### Biaxial strain in the (0001) plane required for a target volume per atom in Ti (hcp)

Search over biaxial strain in the (0001) plane for Ti (hcp). Goal: volume per atom 17.600 Å³ ± 0.040 Å³. Each run uses EAM in LAMMPS 22 Jul 2025. The available settings are limited to -2.4, -1.6, -0.8 and 0 %.

Starting at 0 %, the calculation gives 17.868 Å³. The value is too high. Since stretching a crystal usually gives it more volume, the next setting is -1.6 %, which gives 17.483 Å³. The last two runs, joined by a straight line, put the target near -1.11 %. The run at -0.8 %, the closest setting available, gives 17.676 Å³. Settings -1.6 % and -0.8 % are neighbours, and the target 17.600 Å³ falls between their results. Both lie outside the tolerance, so no setting is accepted. -0.8 % comes closest, with 17.676 Å³. By linear interpolation the target corresponds to roughly -1.12 %.